Search for a target elastic constant C12 among crystals that contain neodymium

Calculations with MACE-MPA-0 in MACE were used to find which of 15 crystals that contain neodymium has an elastic constant C12 of 47.7 GPa, within 6.0 GPa. We calculated one candidate at a time.

For each candidate, the volume per atom has been calculated previously. The values are collected below.

```
candidate  structure  volume per atom (Å³)
NdSe       rock salt                  26.7
NdGaGe         P-6m2                  22.2
NdMn6Si6      P6/mmm                  13.6
Ba2NdIn      Heusler                  39.9
NdCoAuSi3      P-6m2                  16.7
NaNdBiI       P4/mmm                  34.8
LaNdO3          P3m1                  16.1
PaBa2NdO6      Fm-3m                  18.4
LiNdSO        P4/nmm                  16.9
Na2LaNdO4      I-4m2                  16.2
NdAuIrSi3      P-6m2                  17.7
CaNdMg4        F-43m                  28.0
NdTe       rock salt                  32.1
NaNdZr2O6      Fm-3m                  14.3
NaNdTa2O6      Fm-3m                  12.9
```

In earlier results for crystals that contain neodymium, crystals whose volume per atom is larger mostly have a lower elastic constant C12. We rely on this trend when selecting candidates.

NdCoAuSi3 was calculated first and gave an elastic constant C12 of 155.3 GPa.

To lower the result, the next candidate needed a larger volume per atom. CaNdMg4, with 28.0 Å³, gave 20.2 GPa.

A straight line through the last two results puts the target at a volume per atom of about 25.7 Å³. Of the remaining candidates, NdSe comes nearest, at 26.7 Å³, and it gave 16.7 GPa.

Contrary to the rule of thumb, NdSe moved the result away from the target. Factors other than the volume per atom must also play a part. Since the value was below the target, we chose a crystal with a smaller volume per atom. The choice was NdGaGe, at 22.2 Å³, which gave 48.7 GPa.

It is therefore the crystal that was looked for. The search required four runs.